Determination of the strain along [1-100] under uniaxial stress that sets the mean nearest-neighbour distance of Ga3InSe2S2 (P3m1)

This search looks for the strain along [1-100] under uniaxial stress that gives Ga3InSe2S2 (P3m1) a mean nearest-neighbour distance of 2.4448 Å, allowing 0.0010 Å. All runs are done in the unnamed plane-wave code with PBE+D3(BJ). Runs are possible only at the following settings: -3, -1.5, 0, +1.5 and +3 %.

The search starts at 0 %, which gives 2.4557 Å. With the result too high, the search turns to the side indicated by physics: stretching a crystal usually moves its atoms apart. Accordingly, −3 % is run next and returns 2.4360 Å. A straight line through the two latest results gives about −1.7 %. The nearest setting that can be used is −1.5 %. It gives 2.4455 Å. The value is within the tolerance. The search ends.